The task is to find, among 14 crystals of space group Imm2, one whose band gap is 0.85 eV within 0.10 eV. The band gap comes from r2SCAN calculations in the unnamed plane-wave code, run for one candidate at a time. The formation energy of each candidate is already known from earlier calculations:

| candidate | formation energy (eV/atom) |
|---|---|
| ScTaNb2Re2 | -0.1796 |
| SrHfAl2O6 | -3.3343 |
| Nb3CrN4 | -1.0427 |
| TiSnP2N6 | -0.5170 |
| Mo2Si3C5 | 0.2550 |
| AlGa2SbAs2 | -0.3827 |
| Sr2Ca2As2O | -1.8847 |
| KYNiO3 | -2.1811 |
| ZnCd2Se3 | -0.7830 |
| AlInSbAs3 | -0.1087 |
| Pd3Rh5Mo | -0.0714 |
| Ca3MgSe4 | -1.9589 |
| MgZn4S3O2 | -1.3539 |
| In2BSb2As | 0.1021 |

For crystals of space group Imm2, earlier results link a higher formation energy to a smaller band gap in most cases. This is used to pick the next candidate.

I started with Ca3MgSe4 and got a band gap of 2.60 eV. The last result lies above the target. Going to a higher formation energy, the choice is TiSnP2N6 with -0.5170 eV/atom, giving 1.21 eV. Linearly, the last two results point to a formation energy near -0.1436 eV/atom. The next candidate is AlInSbAs3, whose formation energy of -0.1087 eV/atom is nearest, and it gives 0.00 eV. From the last two results, the linear estimate is a formation energy of about -0.3955 eV/atom. Among those left, AlGa2SbAs2 is nearest with -0.3827 eV/atom. It gives 0.87 eV. After four runs, the target is met by AlGa2SbAs2 with 0.87 eV.